At what volume per atom does the pressure of YbRe (CsCl type) reach -7.7 GPa, within 0.7 GPa? Calculations with r2SCAN in the unnamed plane-wave code answer this question. Only the settings 18.044, 18.42, 18.796 and 20.111 Å³ can be computed.

The search starts at 18.42 Å³, where the value is 2.7 GPa. The current value is too high. Since a smaller volume means a higher pressure, the setting should move accordingly. The next run uses 20.111 Å³. Its value is -7.4 GPa. With this result the target is met within the tolerance. In total the search took two runs.